## The density of crystals of space group P6_3/mmc and the search for a match

This search runs through 8 crystals of space group P6_3/mmc, one calculation at a time, until one has a density of 21.26 g/cm³, within 0.20 g/cm³. All calculations use RPBE+D4 in VASP. The mean atomic mass of every candidate is already known and is listed in the table below.

| candidate | mean atomic mass (u) |
|---|---|
| WS2 | 83 |
| C | 12 |
| MoSe2 | 85 |
| Mg | 24 |
| Re | 186 |
| MoS2 | 53 |
| BN | 12 |
| MoTe2 | 117 |

In earlier results for crystals of space group P6_3/mmc, the mean atomic mass and the density have mostly risen together, so that a higher mean atomic mass meant a higher density. The search follows this trend. We start with MoTe2. Its density is 8.28 g/cm³. The result is below the target. Turning to a crystal with a higher mean atomic mass, we pick Re (186 u) and get 21.21 g/cm³. That result lies within the tolerance, which makes this crystal the one being sought. The search ends after two runs.